We determine the pressure at which Sc3AlGa2N6 (Cm) has a change in volume per atom of −4.31 %. The tolerance is 0.50 %. Calculations use PET-OMat-S as implemented in UPET 0.3.1. Calculations are available only at 4, 8, 12 and 16 GPa.

At 16 GPa, the first calculation yields −11.01 %. Starting from the end of the range gives a value that falls short of the target. All remaining settings lie on one side. The next choice is 8 GPa, giving −5.39 %. The last step went the right way but not far enough. We continue to 4 GPa. It gives −3.00 %. The closest result, −5.39 %, comes from 8 GPa. It still lies outside the tolerance. The target of −4.31 % lies between the results of the neighbouring settings 4 GPa and 8 GPa. A linear interpolation between them gives about 6.2 GPa. No setting therefore satisfies the target.